The question was at which biaxial strain in the (001) plane the mean nearest-neighbour distance of Si2GeN4 (Pm) would come to 1.7864 Å, with a tolerance of 0.0006 Å. Calculations with GFN1-xTB in tblite 0.8.0 were used to answer it. The available settings were 0, +1, +2 and +3 %, and no runs were made at other values.

A first run was made at 0 %. It gave 1.7740 Å. The value at that point was too low. Since stretching a crystal usually moves its atoms apart, the next run used +2 %, which gave 1.7827 Å. A linear estimate from the last two runs put the target at about +2.9 %, so we ran at +3 %, the closest setting available. It gave 1.7863 Å. The value fell within the tolerance around the target of 1.7864 Å, which ended the search.